At which share of Br replaced by Cl does the volume per atom of Cs2SnPbBr6 (P4/mmm) come to 38.7 Å³, within 0.2 Å³? I answered this with PBEsol calculations in VASP 6.6.1. The available settings are 0, 16.7, 50, 83.3 and 100 %. No runs are possible between or beyond these values.

The search began at 0 %, with a result of 39.5 Å³. Starting from the extreme setting gave a result above the target, so there was only one direction left to go. I moved to 50 %, and the result was 37.0 Å³.

The last two runs put the target at about 16 % on a straight line. At 16.7 %, the nearest available setting, I got 38.7 Å³. Since this lies within the tolerance, no further runs were needed. The search took three runs in total.

The table below lists every run described above, in the order in which I made them.

<table>
<tr><th>share replaced (%)</th><th>volume per atom (Å³)</th></tr>
<tr><td>0</td><td>39.5</td></tr>
<tr><td>50</td><td>37.0</td></tr>
<tr><td>16.7</td><td>38.7</td></tr>
</table>